At which pressure does the lattice parameter c of LaFe2BiO6 (R32) come to 12.929 Å, within 0.010 Å? We answer this with calculations using PBEsol in VASP. We restrict the calculations to the settings 0, 2.5, 5 and 7.5 GPa, since the setup admits no others.

At 5 GPa, the first calculation yields 12.872 Å. The current value is too low. Since pressure usually shortens the lattice parameters, the search moves to 0 GPa, which gives 13.005 Å. A linear estimate from the last two runs places the target near 2.9 GPa. We run at 2.5 GPa, the closest setting available, and obtain 12.935 Å. This is close enough to the target of 12.929 Å, and the protocol ends after three runs.

Below we list the runs described so far, one row per run, in order of execution.

\begin{tabular}{lr}
\hline
pressure (GPa) & c (Å) \\
\hline
5 & 12.872 \\
0 & 13.005 \\
2.5 & 12.935 \\
\hline
\end{tabular}